A screen of crystals that contain cobalt for a target mean nearest-neighbour distance

The target is a mean nearest-neighbour distance of 2.008 Å, within 0.020 Å. The candidates are 12 crystals that contain cobalt. One candidate at a time is calculated with MACE-MPA-0 in MACE.

The following table lists each candidate with its mean atomic mass.

\begin{tabular}{lrr}
\hline
candidate & structure & mean atomic mass (u) \\
\hline
Nb3CoNi7 & Cm & 68.0 \\
Co2CuTe4 & spinel & 98.8 \\
CoMo & CsCl type & 77.4 \\
CoNiW8Si2 & P422 & 137.0 \\
Y2MnCo2Ni & Pmma & 68.2 \\
VFe2CoN & Pmmm & 47.1 \\
Al3Co2Ir & P-3m1 & 65.2 \\
CoNiMoSi6 & Imm2 & 42.5 \\
MgCoO2 & Ama2 & 28.8 \\
Fe2Co2Pd & R3m & 67.2 \\
Al4CoIr & Cmmm & 59.8 \\
ZrCo2Si2 & I4/mmm & 53.1 \\
\hline
\end{tabular}

Earlier results for crystals that contain cobalt show a trend. Those with a higher mean atomic mass mostly have a larger mean nearest-neighbour distance. This guides the choice of candidate.

1. First, Y2MnCo2Ni is calculated. It gives 2.670 Å.
2. This is above the target. The next candidate should have a lower mean atomic mass. The choice is MgCoO2 (28.8 u), which gives 1.968 Å.
3. If the last two results are joined by a straight line, the target corresponds to a mean atomic mass of roughly 31.0 u. Among those not yet calculated, CoNiMoSi6 (42.5 u) is nearest, and the result is 2.354 Å.

No match was found. For the wanted crystal, the mean atomic mass should lie between 28.8 u and 42.5 u. This follows from the results so far and from the rule that guided the search. No candidate left untried falls between these values. The result nearest to this range was that of MgCoO2, at 1.968 Å.